Search over pressure for a specified lattice parameter b of LaSbI2N2 (Pmm2)

We require the pressure that brings the lattice parameter b of LaSbI2N2 (Pmm2) to 4.13 Å (tolerance 0.01 Å). Runs were made with VASP 6.6.1 at the PBE+D3(BJ) level. Only the settings 0, 1, 2 and 4 GPa are available for calculation.

A first calculation at 0 GPa yields 4.18 Å.
It is known that pressure usually shortens the lattice parameters. As the present value is too high, the next run uses 2 GPa, which returns 4.13 Å.
The search is complete after two runs: 2 GPa, with a value of 4.13 Å.